How I picked one of the crystals that contain mercury for its band gap

The question is which of 15 crystals that contain mercury has a band gap of 1.7 eV, within 0.1 eV. I calculated the band gap one candidate at a time with HSE06 in VASP 6.6.1. Before these calculations, the geometries had already been relaxed with PBEsol.

I started from the mean atomic mass, which is known for all candidates:

\begin{tabular}{lrr}
\hline
candidate & structure & mean atomic mass (u) \\
\hline
Cu3AgHg2Sn2Te8 & C2 & 122 \\
Cu4Hg2GeSnSe8 & Amm2 & 92 \\
Cd3HgS4 & P-43m & 83 \\
Mg3ZnHg2O6 & C2 & 53 \\
CdHg2Se3 & Cm & 125 \\
ZnHgO2 & P3m1 & 74 \\
Hg5PbS6 & P3m1 & 117 \\
Li2HgSiTeSe3 & Cc & 76 \\
Hg3Pb3TeSe2S3 & P31m & 134 \\
CdHg2Te3 & Cm & 149 \\
HgTe & zinc blende & 164 \\
HgF2 & fluorite & 80 \\
ZnHg3Se2S2 & P3m1 & 111 \\
Hg4SeS3 & P3m1 & 122 \\
Zn3HgSeS3 & P3m1 & 71 \\
\hline
\end{tabular}

Among crystals that contain mercury, a higher mean atomic mass has mostly gone with a smaller band gap in earlier results. I relied on that when picking candidates. First I calculated Li2HgSiTeSe3 and got 1.9 eV. With the value too high, the next candidate is Cd3HgS4, with a higher mean atomic mass (83 u). It yields 1.7 eV. This crystal is the one I was searching for.